Which biaxial strain in the (001) plane gives GaAlN2 (P-4m2) a minimum direct gap of 4.05 eV, within 0.01 eV? Calculations with HSE06 in VASP settle this. A relaxation with PBEsol provides the crystal structures for these calculations. The workflow accepts only 0, +0.8, +1.6 and +2.4 % as settings, so the answer has to come from this list.

Our first run uses +1.6 % and returns 4.10 eV.

Since the value is too high and one point gives no direction, we add a run at +0.8 %, which yields 4.14 eV.

A straight line through the last two points meets the target at roughly +2.60 %. At +2.4 %, the nearest setting, we get 4.06 eV.

That is within the tolerance, so no further runs are needed.